To locate the biaxial strain in the (111) plane at which KNbH3 (cubic perovskite) attains a volume per atom of 12.345 Å³ within 0.040 Å³, we performed PBEsol calculations in GPAW 26.7.0 at several settings. Only the settings -2, -1, 0, +1 and +2 % are admissible in the runs, which means that the search proceeds over these values alone.

At +2 %, the starting point of the search, the result is 12.409 Å³. As the current result is too high and stretching a crystal usually gives it more volume, the search continues on the side this indicates, with +1 %. That run gives 12.232 Å³. Between the neighbouring settings +1 % and +2 % the result passes the target of 12.345 Å³, but neither lies within the tolerance, so no setting is found. The nearest is +2 %, which gives 12.409 Å³. A linear interpolation between the two results reaches the target at roughly +1.6 %.